For ScAlO3 (R32), which strain along [0001] under uniaxial stress brings the minimum direct gap to 4.549 eV, within 0.005 eV? We calculate it with PBEsol, using Quantum ESPRESSO 7.5. Any run has to use one of -2, -1, 0, +1 and +2 %. Settings in between are not available.

The first run, at 0 %, gives 4.523 eV.

That is too low. One run does not tell us which way to go, so we try +1 % next and get 4.538 eV.

The linear estimate from the last two runs is about +1.7 %. The nearest setting we can use is +2 %: 4.551 eV.

The result matches 4.549 eV within the tolerance, which ends the search after three runs.